**Screening crystals of space group P-6m2 for a target elastic constant C12**

Which of 11 crystals of space group P-6m2 has an elastic constant C12 of 212.2 GPa within 6.0 GPa? Candidates calculated in turn with PET-OMAD-S using UPET.

Known values of mean nearest-neighbour distance from previous calculations, per candidate:

```
candidate   mean nearest-neighbour distance (Å)
TiNb4AlC2                                 2.354
Al3Ag                                     2.800
TaW2CN2                                   2.188
Ba2Ag2TeC                                 2.801
Na2ZrWS4                                  2.567
La2AgPtGe2                                2.777
W3MoN4                                    2.174
Sc2CuSnN4                                 2.059
ZnCu6Ge                                   2.555
LaYO3                                     2.315
HfTaN2                                    2.205
```

Among crystals of space group P-6m2, those with a larger mean nearest-neighbour distance have mostly had a lower elastic constant C12 in earlier results, so the search uses mean nearest-neighbour distance as a guide.

1. Al3Ag first. Result 72.6 GPa.
2. This is too low, so the next candidate has a smaller mean nearest-neighbour distance: W3MoN4, with 2.174 Å. It gives 220.4 GPa.
3. From the last two results, linearly, target at mean nearest-neighbour distance ≈ 2.209 Å. HfTaN2 comes closest with 2.205 Å and gives 169.0 GPa.
4. To bring the result up, TaW2CN2 is calculated next, with a smaller mean nearest-neighbour distance of 2.188 Å. It gives 211.6 GPa.

Accepted as the crystal looked for. Total: four runs.